Among 11 crystals of space group I-4 that contain sulfur, we look for a minimum direct gap of 1.6 eV, within 0.3 eV. Calculations with GLLB-SC in GPAW test the candidates one after another. Each crystal structure was first relaxed with PBE, then used in these calculations.

The table lists the known mean atomic mass of each candidate:

```
candidate,mean atomic mass (u)
AlGaAu2S4,77.4
MgZnCd2S4,55.3
Zn4TeSe2S,72.4
Cu2ZnSnS4,54.9
GaInAg2S4,66.1
InPS4,45.7
BeSO4,17.5
MgCu2SnS4,49.8
ZnSO4,26.9
Ga2HgS4,66.9
InCuGeS4,54.2
```

We can use a trend here. Earlier results for crystals of space group I-4 that contain sulfur show that the minimum direct gap is mostly smaller where the mean atomic mass is higher. This points to the next candidate.

The first candidate is InCuGeS4. Its minimum direct gap comes out at 2.5 eV. Above target, so the search turns to a higher mean atomic mass. MgZnCd2S4 has 55.3 u and gives 3.3 eV. MgZnCd2S4 did not follow the trend. Its result lies further from the target. Clearly mean atomic mass is only part of the picture. The search goes on. Since the result is too high, the next candidate has a higher mean atomic mass. GaInAg2S4, with 66.1 u, gives 1.7 eV. Close enough. This is the crystal with a result near 1.6 eV, and no more candidates are needed.